The entropy at 298 K of KF (rock salt) as a function of pressure

The question here: at what pressure does the entropy at 298 K of KF (rock salt) reach 27.4 J/(K·mol of atoms), within 0.4 J/(K·mol of atoms)? We answer it with PBEsol calculations in VASP 6.6.1. Calculations can be done at 0, 5, 10 and 15 GPa and at no other settings.

At 0 GPa, the first result is 33.3 J/(K·mol of atoms). We started at the edge of the range and landed too high. From here the search can only go one way, so we try 10 GPa. This gives 27.4 J/(K·mol of atoms). That meets the target, so we stop after two runs.